This section determines the pressure required for ZnCu2GeTe4 (I-4) to reach a lattice parameter c of 11.6937 Å within 0.0200 Å. All runs were performed in UPET at the PET-OMAD-S level. Calculations are available only at 0, 1.5, 3, 4.5 and 6 GPa.

Starting at 0 GPa gave 11.9322 Å. As the result is too high and pressure usually shortens the lattice parameters, the search was moved accordingly. With 3 GPa, 11.7369 Å was obtained.

Since the target was approached but not reached, the setting was taken further to 4.5 GPa, where 11.6549 Å was obtained. Neither 3 GPa nor 4.5 GPa gives a result within the tolerance of the target, although 11.6937 Å lies between the two. No further settings are available between them. The best result is 11.6549 Å, obtained with 4.5 GPa, and the target corresponds to about 3.8 GPa on a straight line between the two results.